Here we search for one setting. What biaxial strain in the (001) plane brings the volume per atom of SiGe4Sn3 (P-43m) to 26.9 Å³? We accept any result within 0.1 Å³. The runs use VASP with PBEsol. Runs are possible at -2.4, -1.2, 0, +1.2 and +2.4 %, and at no other setting.

We begin with a run at -2.4 %. It returns 25.8 Å³.

We are too low at the moment. Recall that stretching a crystal usually gives it more volume. This points us to 0 %, which gives 26.5 Å³.

A linear estimate from the last two runs puts the target near +1.4 %. We take the closest setting we have, +1.2 %. The result is 26.9 Å³.

This is close enough to the target of 26.9 Å³. We stop here.